We look for the pressure that gives Ba3Zr2Te3S4 (I4mm) a lattice parameter a of 4.999 Å, within 0.008 Å. Each run is a PBE calculation in VASP 6.6.1. Runs were possible at a fixed set of settings only. These were 0, 2, 4 and 6 GPa.

The first run is at 0 GPa. It gives 5.114 Å. The current value is too high. Here the physics helps, since pressure usually shortens the lattice parameters. The next setting is therefore 4 GPa. It gives 5.001 Å. That meets the target of 4.999 Å, so the search is over.